**Tuning the transverse strain of Si2GeSn (R3m) by strain along [0001] under uniaxial stress**

For Si2GeSn (R3m), we look for the strain along [0001] under uniaxial stress that gives a transverse strain of -0.12 %, accepting a deviation of 0.02 %. The runs are done with UPET at the PET-MAD-S 1.6 level. No settings other than -1, -0.5, +0.5 and +1 % can be used for a run.

The starting point is -1 %, with a result of 0.23 %. Known from physics: a crystal that is stretched in one direction usually shrinks across it. With the current value too high, the search moves to -0.5 % and obtains 0.11 %. A straight line through the last two runs reaches the target at about +0.46 %. The nearest available setting is +0.5 %, which gives -0.11 %. Since this value is within the tolerance, we stop here, after three runs.